The target is a volume per atom of 18.67 Å³ for Cu6SbAsS8 (Pm), with a tolerance of 0.06 Å³. The setting to be varied is the biaxial strain in the (100) plane. All runs use PBE in VASP 6.6.1. Runs are possible at -2.4, -1.2, 0, +1.2 and +2.4 %, and at no other setting.

The search starts at 0 %, which gives 19.34 Å³.
The current value is too high. We recall that stretching a crystal usually gives it more volume. This points to -1.2 % as the next setting, and the calculation gives 19.02 Å³.
A linear estimate from the last two results points to about -2.5 %. We take the closest setting, -2.4 %, and obtain 18.71 Å³.
The target is reached at -2.4 %, with 18.71 Å³. In total, three runs were needed.